Which of 12 crystals that contain aluminium has a longitudinal speed of sound of 6.12 km/s, to within 0.20 km/s? We calculate the longitudinal speed of sound one candidate at a time with SevenNet-l3i5 in SevenNet.

The table below lists the mean nearest-neighbour distance of each candidate, taken from earlier calculations.

```
candidate      structure  mean nearest-neighbour distance (Å)
Al2CoRh           P4/mmm                               2.5218
CaAl2        cubic Laves                               2.9989
Al2GaInO6          P-3m1                               1.9341
AlGa4InSb6          P3m1                               2.7090
AlP             wurtzite                               2.3812
Sr4Li4Al3Sn         P3m1                               3.1144
Al5NiCu               Cm                               2.5346
Ti3Nb3Al2C4        P-3m1                               2.2708
Al6GaBP8           F-43m                               2.2397
Al6CoNi3Ru2         Cmmm                               2.5153
GdAlGa2O6             Cm                               1.8859
Al4P3N             P-43m                               2.1197
```

For crystals that contain aluminium, earlier results suggest that as the mean nearest-neighbour distance rises, the longitudinal speed of sound tends to fall. That helps in choosing which candidate to try.

First we calculate AlP and obtain 7.78 km/s.

Since the value is too high, we move to CaAl2, which has a larger mean nearest-neighbour distance (2.9989 Å). The result is 6.12 km/s.

This crystal is the one we were looking for.